The question is which of 16 crystals that contain barium has a volume per atom of 28.7 Å³, within 2.0 Å³. We calculate the volume per atom one candidate at a time, with PBE in VASP.

Each candidate's mean atomic mass is known in advance. Here they are.

| candidate | structure | mean atomic mass (u) |
|---|---|---|
| BaGeP4 | F-43m | 55.6 |
| Ba2H | I4/mmm | 91.9 |
| BaW | P3_221 | 160.6 |
| Ba3Pb2 | Pm-3m | 165.3 |
| Ba2TiO4 | P4/mmm | 55.2 |
| BaBr | P4/mmm | 108.6 |
| Ba2ZnP2 | P1 | 80.4 |
| BaTiH3 | cubic perovskite | 37.6 |
| Ba2SnC6 | P4/mmm | 51.7 |
| BaH4 | I4/mmm | 28.3 |
| Ba4Er | R3m | 143.3 |
| Ba2Be | Pn-3m | 94.6 |
| BaOs2 | P6/mmm | 172.6 |
| BaBr | WC type | 108.6 |
| BaTlN | I4mm | 118.6 |
| BaHgI4 | F-43m | 140.9 |

In earlier results for crystals that contain barium, the mean atomic mass and the volume per atom mostly rise together: a higher mean atomic mass tends to come with a larger volume per atom. This informs which candidate we take.

1. We start with BaBr (P4/mmm), which gives 33.9 Å³.
2. Since the value is too high, we pick a candidate with a lower mean atomic mass. That is Ba2H, at 91.9 u, which yields 36.0 Å³.
3. Ba2H did not behave as the rule of thumb predicts, since its result moved away from the target. So the mean atomic mass is not everything, and we continue. Since the value is too high, we pick a candidate with a lower mean atomic mass. That is Ba2ZnP2, at 80.4 u, which yields 29.3 Å³.

So this is the crystal in question, and no further candidates need to be checked.